This search looks for the pressure that gives Al4GaInN6 (P3m1) a change in volume per atom of −3.70 %, within 0.20 %. Each run is a calculation with PBEsol in VASP. The calculations could be run only at 2.5, 5, 7.5 and 10 GPa.

A first run at 2.5 GPa returns −1.31 %. The first result, from an end of the range, was too high. All remaining settings lie on one side of it. The next choice is 7.5 GPa. That run returns −3.69 %. That is within the tolerance, so the search ends here.